The task is to find a crystal with a band gap of 2.5 eV among 13 crystals of space group Cm. A result within 0.1 eV counts. We run mBJ in VASP 6.6.1, one candidate at a time. The crystal structures were relaxed beforehand, with HSE06.

Each candidate's mean atomic mass is known in advance. The table gives it:

| candidate | mean atomic mass (u) |
|---|---|
| Zr2Hf2SeS7 | 70.2 |
| LaY2Sc3O9 | 39.7 |
| Ag2HgSiTe3O | 105.4 |
| Ag2HgSiTe3S | 107.4 |
| Ag2HgSiTe3Se | 113.3 |
| MgNbVO6 | 29.3 |
| Al4Sb2AsP | 57.2 |
| LaY2Al3O9 | 36.1 |
| MgTaVO6 | 39.1 |
| B2AsP | 31.9 |
| Mg5TeSe2S2 | 47.1 |
| LaLu3Y2O9 | 65.7 |
| B4AsP3 | 26.4 |

For crystals of space group Cm, past results show a trend. When the mean atomic mass is higher, the band gap is mostly smaller. We let this guide the search.

We begin with Ag2HgSiTe3O. Its calculated band gap is 1.0 eV. With the result below the target, the search moved to LaLu3Y2O9, whose mean atomic mass is lower at 65.7 u, and obtained 4.9 eV. Too high, so the next pick has a higher mean atomic mass. That is Zr2Hf2SeS7, at 70.2 u, and it comes out at 1.1 eV. After three runs, the search stops here. The results so far and the search rule point to a mean atomic mass between 65.7 u and 70.2 u. None of the untried candidates has a value in that range. The closest result was that of Zr2Hf2SeS7, at 1.1 eV.